We determine the thickness of a film with (100) faces for which the minimum direct gap of Zn5Te2S3 (C2) comes to 1.306 eV, within 0.050 eV, by a sequence of calculations with PBEsol in the unnamed plane-wave code. At settings other than 4.5, 8.9, 13.4 and 17.8 Å, no runs could be done.

The calculation at 4.5 Å serves as a starting point and gives 2.189 eV.
The first run was made at one end of the available range of settings, and its value was too high. Only settings on one side therefore remain, and the next run, at 8.9 Å, gives 1.317 eV.
Since this value satisfies the tolerance, the search terminates after two runs.